The aim was to find the strain along [0001] under uniaxial stress at which the volume per atom of Ru3Mo (P3m1) reached 14.447 Å³, within 0.010 Å³. Each run was a PBE calculation in VASP 6.6.1. No runs were possible at settings other than 0, +1, +2 and +3 %.

The search began at 0 %, which gave 14.289 Å³. The value so far was too low. Since stretching a crystal usually gives it more volume, the next run used +2 %, which gave 14.449 Å³. The result matched the target of 14.447 Å³ within the tolerance, and no further runs were made.